The aim is to find the biaxial strain in the (0001) plane at which the density of GaIn3Se3S (P3m1) reaches 5.01 g/cm³, within 0.02 g/cm³. This is determined from PET-MAD-S 1.6+D3(BJ) calculations in UPET. Only the following settings can be computed: -3, -1.5, 0, +1.5 and +3 %.

Starting at 0 %, the result is 5.20 g/cm³.

The value so far is too high. Since stretching a crystal usually lowers its density, the next setting is +3 %, which gives 5.00 g/cm³.

This is within the tolerance, and the search ends here.